# Choosing the pressure that gives GeSn3C2 (P3m1) a wanted lattice parameter c

This search concerns GeSn3C2 (P3m1) and its lattice parameter c. The target is 21.48 Å, with a tolerance of 0.02 Å. The setting to vary is the pressure, and the runs use rVV10 in the unnamed plane-wave code. Calculations are available only at 0, 2, 4 and 6 GPa.

The first run is at 0 GPa. It gives 21.97 Å.

The current value is too high. From physics, pressure usually shortens the lattice parameters. The search therefore moves to 4 GPa. This run gives 21.64 Å.

The last two runs define a straight line. That line meets the target at about 5.9 GPa. The next run is at the nearest available setting, 6 GPa, and gives 21.49 Å.

The result lies within the tolerance. The search took three runs in total.